### Setting the volume per atom of TiTa2VC4 (P2/m) by way of the biaxial strain in the (010) plane

We look for the biaxial strain in the (010) plane that brings the volume per atom of TiTa2VC4 (P2/m) to 10.071 Å³ (tolerance 0.030 Å³), calculating with PBEsol in GPAW. Keep in mind that runs are restricted to -2, -1, 0, +1 and +2 %.

A first run at -2 % comes out at 9.931 Å³.

The value so far is too low. Since stretching a crystal usually gives it more volume, the next setting to try is -1 %. It gives 10.069 Å³.

Close enough to the target of 10.071 Å³. The search ends after two runs.